### A search of crystals of space group P2_1/m for a given band gap

Which of 8 crystals of space group P2_1/m has a band gap of 4.6 eV, within 0.2 eV? The band gap is calculated with PBE0@PBE in GPAW, one candidate at a time. These calculations start from structures already relaxed with PBE+D3(BJ). Each candidate's mean atomic mass is already available. The table shows it:

```
candidate,mean atomic mass (u)
Mo2SeS3,61.18
CdSnO2,65.78
RbHO,34.16
Sn2SeS3,68.76
CdBiClO2,77.77
NaGeI3,95.26
SbPO4,36.12
Nb2O5,37.97
```

Earlier work on crystals of space group P2_1/m links mean atomic mass to band gap. A higher mean atomic mass mostly comes with a smaller band gap. The choice of candidates follows this.

The search begins with NaGeI3. The result is 3.2 eV.

This is too low. The next candidate should have a lower mean atomic mass. CdBiClO2, at 77.77 u, gives 4.7 eV.

The result matches the target within the tolerance. The search ends with this crystal after two runs.